Which of 9 films that contain tungsten has a surface energy of 2.134 J/m², within 0.080 J/m²? To find out, the surface energy is calculated for one candidate at a time with PBEsol in VASP. The table below lists, for each candidate, the mean nearest-neighbour distance obtained in earlier calculations.

```json
[
  {"candidate": "TiW2(100)", "crystal structure": "Fmmm", "film": "4.7 Å", "mean nearest-neighbour distance (Å)": 2.549},
  {"candidate": "WMo4(010)", "crystal structure": "Fmmm", "film": "8.9 Å", "mean nearest-neighbour distance (Å)": 2.650},
  {"candidate": "WMoO4(010)", "crystal structure": "Cmmm", "film": "7.0 Å", "mean nearest-neighbour distance (Å)": 1.936},
  {"candidate": "Ta2W3Mo(010)", "crystal structure": "Cmm2", "film": "4.5 Å", "mean nearest-neighbour distance (Å)": 2.604},
  {"candidate": "TiW4(100)", "crystal structure": "C2/m", "film": "6.4 Å", "mean nearest-neighbour distance (Å)": 2.587},
  {"candidate": "WMo2(001)", "crystal structure": "Fmmm", "film": "13.3 Å", "mean nearest-neighbour distance (Å)": 2.667},
  {"candidate": "WN(11-20)", "crystal structure": "WC type", "film": "7.1 Å", "mean nearest-neighbour distance (Å)": 2.124},
  {"candidate": "RuWO4(010)", "crystal structure": "Cmmm", "film": "10.3 Å", "mean nearest-neighbour distance (Å)": 1.943},
  {"candidate": "NbW2Mo(010)", "crystal structure": "Cmm2", "film": "9.0 Å", "mean nearest-neighbour distance (Å)": 2.692}
]
```

The choice of candidates is guided by what earlier results show for films that contain tungsten, namely that those with a larger mean nearest-neighbour distance mostly have a higher surface energy.

For the first candidate, NbW2Mo(010), the surface energy is found to be 3.182 J/m².

Being above the target, the result points toward a smaller mean nearest-neighbour distance, so we calculate WN(11-20) (2.124 Å) and find 2.133 J/m².

This is within the tolerance around the target of 2.134 J/m², so the crystal sought has been found.